Searching among crystals of space group I-4m2 for a given longitudinal speed of sound

Calculations with PBEsol in VASP 6.6.1 are used to search 13 crystals of space group I-4m2 for one whose longitudinal speed of sound comes to 3.535 km/s, allowing a deviation of 0.100 km/s, with one candidate calculated at a time.

As a starting point, the table below collects the mean nearest-neighbour distance of each candidate, as obtained in earlier calculations.

```
candidate   mean nearest-neighbour distance (Å)
KLiZnTe2                                 2.9036
Ga2BAsP2                                 2.2191
Ga3In2As4P                               2.4869
YSc2InN4                                 2.2405
SrCuPdGe2                                2.6508
Cd2HgSe2S                                2.5913
AlGa2As2P                                2.4115
VWC                                      2.0053
Zn2CdSe3                                 2.4812
AlIn4P5                                  2.4950
Lu2ScInN4                                2.2860
GaIn2Sb3                                 2.7461
Hg3Se2S                                  2.6101
```

Earlier results for crystals of space group I-4m2 show that those with a larger mean nearest-neighbour distance mostly have a lower longitudinal speed of sound, and this trend guides the choice of candidates. Starting with Zn2CdSe3, the calculation gives a longitudinal speed of sound of 4.061 km/s. The result lies above the target, so the next candidate should have a larger mean nearest-neighbour distance. This is Cd2HgSe2S, whose mean nearest-neighbour distance is 2.5913 Å, and it yields 3.478 km/s. It follows that this is the crystal being looked for, found after two runs.